The biaxial strain in the (0001) plane at which MgI2 (R-3m) reaches a target band gap

At which biaxial strain in the (0001) plane does the band gap of MgI2 (R-3m) come to 4.138 eV, within 0.007 eV? Calculations with HSE06@PBE in GPAW are used to answer this. The geometries were taken from an earlier relaxation with PBE+D3(BJ). Calculations are available only at the following settings: -2.4, -1.6, -0.8 and 0 %.

Starting at 0 %, the result is 4.170 eV. With the first value too high at an end of the available range, all remaining settings lie on one side of it. Next comes −1.6 %, at which the result is 4.088 eV. A linear estimate based on the last two runs gives about −0.62 %. Taking the nearest available setting, −0.8 %, the result is 4.134 eV. As this falls within the tolerance, the search is complete.